Screening of crystals that contain boron for a set formation energy

This search looks among 11 crystals that contain boron for a formation energy of −0.82 eV/atom, within 0.02 eV/atom, calculating one candidate at a time with r2SCAN in VASP. Each candidate's mean nearest-neighbour distance, known from earlier calculations, is given in the following table.

```
candidate    structure  mean nearest-neighbour distance (Å)
B3PN2             P3m1                                 1.62
Ga2BP3           I-4m2                                 2.20
GaBN2            P-4m2                                 1.71
B3AsP2            Imm2                                 1.97
AlB3As2N2         P3m1                                 1.77
ScBN2              R3m                                 1.70
V2W2BC3             Cm                                 2.00
RbZn2BBr2O3        R32                                 1.96
B6AsP5              Cm                                 1.97
Nb5MoB3C3         P3m1                                 2.21
CuBSe2           I-42d                                 2.16
```

Among crystals that contain boron, a larger mean nearest-neighbour distance has mostly gone with a higher formation energy in earlier results. The search uses this as a guide.

AlB3As2N2 is the first candidate. Its formation energy is −0.25 eV/atom.

Too high. Next comes ScBN2, whose mean nearest-neighbour distance is smaller at 1.70 Å, and it gives −0.81 eV/atom.

This is within the tolerance of the target, so this crystal is the one sought.